We seek the strain along [1-100] under uniaxial stress at which Al2Se3 (P-3m1) attains a band gap of 0.22 eV to within 0.01 eV, determining it through PBE+D3(BJ) calculations in GPAW 26.7.0. Because runs can be performed only at 0, +0.8, +1.6 and +2.4 %, the discussion that follows is confined to these settings.

A calculation at 0 % provides the starting value of 0.34 eV. A value that is too high at the very end of the range leaves only the settings on one side to be tried, and the search accordingly moved to +0.8 %, where the result was 0.28 eV. On a linear estimate the target lies at about +1.60 %, and at +1.6 %, the nearest setting available, one obtains 0.22 eV. Since this meets the target of 0.22 eV within the tolerance, the search ended here, having required three runs in all.